The question is which of 8 crystals that contain manganese has an effective hole mass of 2.39 mₑ, within 0.08 mₑ. We calculate the effective hole mass with HSE06 in the unnamed plane-wave code, one candidate at a time.

The table below lists the band gap for every candidate, taken from earlier calculations.

```
candidate              band gap (eV)
Zr3Mn3Ir3Si2Ge (Imm2)          1.734
SrMnWO6 (P312)                 3.855
MnWO4 (P2/c)                   3.076
ZrMnIrSi (F-43m)               1.732
SrMnTeO6 (P312)                4.024
ZrMnIrGe (F-43m)               1.515
SrMnSO6 (P312)                 3.762
Zr3Mn3Ir3SiGe2 (Imm2)          1.569
```

For crystals that contain manganese, the band gap and the effective hole mass have mostly risen together in earlier results: a larger band gap, a larger effective hole mass. That tells us where to look next. We start with Zr3Mn3Ir3Si2Ge, and its effective hole mass comes out at 0.33 mₑ. The result is below the target, so we pick a crystal with a larger band gap, namely SrMnWO6 at 3.855 eV, and get 2.38 mₑ. Since the result is within the tolerance of the target value, this is the crystal we wanted.